At which biaxial strain in the (0001) plane does the band gap of LuAlO3 (R3c) reach 5.7 eV, within 0.1 eV? Runs with rSCAN in GPAW answer this. Before these calculations, all structures had been relaxed with PBEsol. The choice is limited to -0.8, 0, +0.8 and +1.6 %, since calculations are possible at these settings and at no others.

The search begins at -0.8 %, with a result of 6.1 eV. The search began at the limit of the available settings, and the result there was too high. With only one direction left open, the next run took +0.8 % and returned 5.9 eV. Right direction, too small a step. The next run, at +1.6 %, gives 5.7 eV. This is within the tolerance. The search is complete after three runs.